The aim was to find the strain along [0001] under uniaxial stress at which the density of SrGaSnH (P3m1) reached 5.35 g/cm³, within 0.01 g/cm³. This was answered with PBEsol calculations in Quantum ESPRESSO 7.5. Only the settings 0, +1.5, +3 and +4.5 % were available for the runs.

The first run, at +3 %, gave 5.29 g/cm³. The value so far was too low. Since stretching a crystal usually lowers its density, the next run used 0 %, which gave 5.41 g/cm³. From the last two runs, a linear estimate pointed to about +1.5 %. At +1.5 %, the nearest setting available, the result was 5.35 g/cm³. This was within the tolerance, and the search ended after three runs.